## ScAlO3 (R3c): setting the band gap through the choice of biaxial strain in the (0001) plane

I searched for the biaxial strain in the (0001) plane that gives ScAlO3 (R3c) a band gap of 4.27 eV, accepting a deviation of 0.02 eV. All runs used PBE with SIESTA 5.4.2. Runs are possible at 0, +1, +2 and +3 % and at no other settings.

At 0 %, the calculation gives 4.66 eV. With the first run at the end of the available range giving a value that is too high, all remaining settings lie on one side of it. Of these, +1 % is tried next and gives 4.53 eV. A straight line through the last two runs reaches the target at about +3.0 %. The nearest available setting is +3 %, which gave 4.28 eV. The result is within the tolerance, which ends the search after three runs.